**Picking a crystal by minimum direct gap from crystals that contain selenium**

I go through 12 crystals that contain selenium one by one, calculating the minimum direct gap with r2SCAN in GPAW 26.7.0, until one is within 0.1 eV of 1.6 eV. From earlier calculations I already have the formation energy of each candidate:

\begin{tabular}{lr}
\hline
candidate & formation energy (eV/atom) \\
\hline
GeSnTeSe (R3m) & -0.21 \\
Pb2TeSe (R-3m) & -0.58 \\
P2Se5 (Fdd2) & 0.06 \\
CdSe (wurtzite) & -0.76 \\
ZnCd3Se4 (P2\_1) & -0.77 \\
Ca2TeSe (R3m) & -1.80 \\
Tl3AsSe3 (R3m) & -0.37 \\
Mg3HgSe2S2 (Pmm2) & -1.23 \\
Mg2Cd2TeSeS2 (Amm2) & -1.07 \\
TaCu3Se4 (P-43m) & -0.60 \\
Pb2SeS (C2/m) & -0.67 \\
CdPbSe2 (P3m1) & -0.58 \\
\hline
\end{tabular}

For crystals that contain selenium, earlier results suggest that the minimum direct gap is mostly smaller where the formation energy is higher. I pick candidates on that basis. I start with Pb2TeSe: 0.8 eV. That is below the target. I move to a lower formation energy and take Mg2Cd2TeSeS2 (−1.07 eV/atom), which gives 1.6 eV. This is the crystal I was looking for, and the search ends after two runs.